### Finding the strain along [010] under uniaxial stress that gives Al3InN4 (Cm) a chosen uniaxial stress

Suppose we want the uniaxial stress of Al3InN4 (Cm) to be 3.5 GPa, within 0.4 GPa. At which strain along [010] under uniaxial stress does this happen? We find out through calculations with PBEsol, run in VASP 6.6.1. Only -1.5, -0.75, +0.75 and +1.5 % are available as settings for the runs, and any answer must be chosen from among them.

We begin with a first run at -1.5 %, which gives -4.1 GPa.

Because the current value is too low, we need to push it the other way. Here a basic physical fact helps: more stretching needs more tensile stress. Following it, we choose +0.75 % and obtain 1.9 GPa.

A straight line through the last two runs reaches the target at about +1.35 %. The nearest setting available is +1.5 %, and it gives 3.8 GPa.

This is close enough to 3.5 GPa to count as a match, so no further runs are needed. In total we made three runs.